Locating a crystal with a specified volume per atom among crystals of space group Fmm2 that contain phosphorus

Among 11 crystals of space group Fmm2 that contain phosphorus, we look for one whose volume per atom lies within 0.300 Å³ of 21.962 Å³. The calculations use VASP at the PBEsol level, one candidate at a time. The mean atomic mass of each candidate is already known and is listed below.

| candidate | mean atomic mass (u) |
|---|---|
| Al2B2SbP3 | 36.3 |
| Al2Ga2As3P | 56.1 |
| Ca12BiSb3P2O3 | 55.5 |
| Ga6Cu2AsP3Te4 | 76.5 |
| Mg6SbAs2P | 44.8 |
| Rb2Ti2Cu2P3N | 50.1 |
| Rb2Ti2Ag2PN3 | 55.5 |
| Ga2In2AsP3 | 67.1 |
| Ga2In2SbP3 | 73.0 |
| Sc2B2SbP3 | 40.8 |
| Rb2Zr2Au2PN3 | 82.0 |

In earlier results for crystals of space group Fmm2 that contain phosphorus, crystals whose mean atomic mass is higher mostly have a volume per atom that is larger as well. This trend steers the search. The calculation for Rb2Zr2Au2PN3, the first candidate, yields a volume per atom of 24.945 Å³. Since the value is too high, Ga2In2AsP3 is tried next because of its lower mean atomic mass of 67.1 u. Its result is 23.276 Å³. The result lies above the target. We therefore move to a lower mean atomic mass and try Al2Ga2As3P (56.1 u), which gives 22.144 Å³. This is the crystal the search was looking for, so it ends here.